**SiGe (zinc blende): finding the thickness of a hydrogen-capped film with (110) faces for a given ionisation energy**

Task: determine the thickness of a hydrogen-capped film with (110) faces for which the ionisation energy of SiGe (zinc blende) equals 4.75 eV to within 0.02 eV, using PW91 calculations in SIESTA. Before these calculations, the structures were relaxed with PBE. Only 4, 6, 7.9 and 9.9 Å may be used as settings for the runs.

Run 1 at 4 Å: 5.05 eV. The first run, at the outermost setting, gave a value that is too high. With that, the search can only move in one direction. Next comes 6 Å, with a result of 4.76 eV. This falls within the tolerance, which ends the search.